**Finding the share of Sb replaced by As at which YSb (rock salt) reaches a target lattice parameter b**

For YSb (rock salt), the share of Sb replaced by As is sought at which the lattice parameter b comes to 4.192 Å, with a tolerance of 0.010 Å. Each run is a PBE calculation in VASP 6.6.1. Calculations are available only at 0, 33.3, 66.7 and 100 %.

The initial run is made at 33.3 % and gives 4.273 Å. The result lies above the target. To find out which way to move, a second run is made at 100 %, giving 4.120 Å. A straight line through the last two runs reaches the target at about 69 %. The nearest available setting is 66.7 %, which gives 4.189 Å. With this result inside the tolerance, the search is complete.